PET-OMAD-S calculations in UPET, one candidate at a time, are used to find which of 12 crystals that contain tellurium has a density of 7.64 g/cm³ to within 0.10 g/cm³. The table lists the mean atomic mass, known beforehand, for each candidate.

| candidate | structure | mean atomic mass (u) |
|---|---|---|
| CdCu2SnTe4 | P1 | 109 |
| Sc2SnTe4 | I-4m2 | 103 |
| Sn4TeSeS2 | Cmmm | 93 |
| MgCd3Te2S2 | P3m1 | 85 |
| MgCd6Te6Se | Cm | 110 |
| ZnSnTe2 | R-3m | 110 |
| ZnCdHgTe3 | Imm2 | 127 |
| BaTaTe3 | P6_3/mmc | 140 |
| Zn3CdTe4 | Pm | 102 |
| SrCa3Te4 | Pm-3m | 90 |
| Li2Te | antifluorite | 47 |
| Pb4TeSeS2 | Cmmm | 137 |

Earlier results for crystals that contain tellurium show that those with a higher mean atomic mass mostly have a higher density. This guides the choice of the next candidate.

Starting with Li2Te: 3.51 g/cm³. To bring the value up, ZnCdHgTe3 is chosen for its higher mean atomic mass (127 u). Result: 6.54 g/cm³. Too low, so a crystal with a higher mean atomic mass is next: BaTaTe3 (mean atomic mass 140 u). It gives 7.60 g/cm³. The result is close enough to 7.64 g/cm³, and the search ends with this crystal.